### Finding the pressure at which Zn2SeS (R3m) reaches a target minimum direct gap

Target: a minimum direct gap of 1.58 eV for Zn2SeS (R3m), with a tolerance of 0.01 eV. We vary the pressure and calculate each case with PBEsol+D3 in SIESTA. We used structures already relaxed with r2SCAN and did not relax them again. The settings we can actually compute are 0, 1.5, 3 and 4.5 GPa, and no others.

Run one, at 3 GPa: 1.75 eV.

This is above the target, and one run is not enough to know which way to move. At 0 GPa the result is 1.58 eV.

The result matches 1.58 eV within the tolerance, which ends the search after two runs.